# On finding a specified effective electron mass among crystals that contain niobium

The question is which of 8 crystals that contain niobium has an effective electron mass of 2.350 mₑ, within 0.070 mₑ. The effective electron mass is calculated for one candidate at a time with LAK in VASP 6.6.1. The geometries on which these values rest were obtained by relaxation with r2SCAN.

Values of the band gap are available for every candidate from prior calculations. They are given in the table.

\begin{tabular}{lrr}
\hline
candidate & structure & band gap (eV) \\
\hline
MgTaNbO6 & P-42\_1m & 2.966 \\
La2TaNbO8 & P2 & 4.067 \\
LaLuTaNbO8 & P2 & 4.090 \\
Nb2GaInO8 & P2 & 3.784 \\
LuYTaNbO8 & P2 & 4.118 \\
Lu2TaNbO8 & P2 & 4.110 \\
Y2TaNbO8 & P2 & 4.135 \\
NbGaO4 & P2/c & 3.710 \\
\hline
\end{tabular}

In earlier results for crystals that contain niobium, the band gap and the effective electron mass mostly rise together, a larger band gap corresponding to a larger effective electron mass. This trend directs the search. The search begins with Lu2TaNbO8. Its effective electron mass is 4.030 mₑ. The value lies above the target. Choosing a smaller band gap, the next candidate is NbGaO4 at 3.710 eV, giving 1.122 mₑ. By a linear estimate, the target corresponds to a band gap of about 3.879 eV. The candidate nearest to this, Nb2GaInO8 at 3.784 eV, yields 1.706 mₑ. Since the value is too low, the search moves to a larger band gap and takes La2TaNbO8 (4.067 eV), which yields 2.391 mₑ. With this result the search among the crystals is complete, after four runs.